ZnSnO3 (R3c): adjusting strain along [1-100] under uniaxial stress to reach a chosen density

We look for the strain along [1-100] under uniaxial stress that gives ZnSnO3 (R3c) a density of 6.87 g/cm³, to within 0.01 g/cm³, using rigid-ion Morse in LAMMPS. The setup allows runs at 0, +1.2, +2.4 and +3.6 % and at no other settings.

The run at 0 % gives 6.99 g/cm³. The current value is too high. Because stretching a crystal usually lowers its density, the search continues with +1.2 % and gets 6.95 g/cm³.

We fit a straight line to the last two runs, which hits the target near +3.6 %. The run at +3.6 %, closest to that, gives 6.87 g/cm³. This is within the tolerance, so the search stops here.